Goal of this workflow: a volume per atom of 19.090 Å³ (within 0.020 Å³) for EuGaRu2As (I4mm), reached by adjusting the biaxial strain in the (001) plane. Each run is a PBE calculation in VASP. The settings available for a run are -0.75, 0, +0.75 and +1.5 %, and nothing in between.

To begin, we calculate at 0 %. The result is 18.813 Å³. We know that stretching a crystal usually gives it more volume. With the current value too low, the workflow steps to +0.75 % and obtains 18.951 Å³. Drawing a straight line through the last two points puts the target near +1.51 %. We run at +1.5 %, the closest setting we can use, and get 19.099 Å³. This is within the tolerance of the target, so the search stops here.

Here is the full list of runs described above, from first to last.

```
strain (%),volume per atom (Å³)
0,18.813
0.75,18.951
1.5,19.099
```